# A prescribed mean nearest-neighbour distance for SiGeO4 (Cmmm) and the biaxial strain in the (001) plane required to reach it

Calculations with PBEsol, performed with VASP, are used to establish at which biaxial strain in the (001) plane the mean nearest-neighbour distance of SiGeO4 (Cmmm) comes to 1.8242 Å within 0.0010 Å. The settings open to calculation are restricted to -1.5, 0, +1.5 and +3 %.

A first calculation is made at 0 %, giving 1.8093 Å.

The value obtained so far is too low. Since stretching a crystal usually moves its atoms apart, the next run is made at +1.5 %, which gives 1.8187 Å.

A linear estimate from the last two runs places the target at about +2.4 %. The run is therefore made at +3 %, the nearest available setting, and yields 1.8235 Å.

The deviation from the target of 1.8242 Å is within the tolerance, so the search stops here, after three runs in all.